Among 14 films with (11-20) faces that contain tin, I looked for one with a surface energy of 0.77 J/m², within 0.03 J/m², calculating the surface energy with MACE-MPA-0 in MACE for one candidate at a time. The following table gives the mean nearest-neighbour distance of the candidates, taken from earlier calculations.

| candidate | crystal structure | film | mean nearest-neighbour distance (Å) |
|---|---|---|---|
| Ge2SnTeSe2(11-20) | P3m1 | 8.3 Å | 2.68 |
| Sn2Pb3Se4S(11-20) | R3m | 6.4 Å | 2.75 |
| HgSnN2(11-20) | R3m | 5.4 Å | 2.08 |
| SnPb4Te3S2(11-20) | R-3m | 6.6 Å | 2.93 |
| SnPb2Se3(11-20) | P-3m1 | 8.6 Å | 2.84 |
| CdCu2Sn(11-20) | P-6m2 | 6.3 Å | 2.59 |
| Si3GeSn2C4(11-20) | R3m | 6.8 Å | 1.99 |
| CdSnP2(11-20) | R3m | 8.3 Å | 2.54 |
| SnPb4Te2Se3(11-20) | R3m | 6.7 Å | 2.87 |
| CuPtSn2(11-20) | P-3m1 | 4.1 Å | 2.65 |
| CdSnSb2(11-20) | R3m | 4.7 Å | 2.82 |
| SnGeSiC(11-20) | P3m1 | 7.5 Å | 2.05 |
| Si2Ge2SnC(11-20) | P3m1 | 3.8 Å | 2.13 |
| NaSn2As2(11-20) | R-3m | 8.1 Å | 2.73 |

For films with (11-20) faces that contain tin, earlier results indicate that the surface energy is mostly lower where the mean nearest-neighbour distance is larger. The choice of candidates followed this.

The first calculation, for Sn2Pb3Se4S(11-20), gave 0.34 J/m². As the value was too low, I moved to Si2Ge2SnC(11-20), whose mean nearest-neighbour distance of 2.13 Å is smaller. It gave 0.80 J/m². This is the crystal I was looking for, so the search ends here.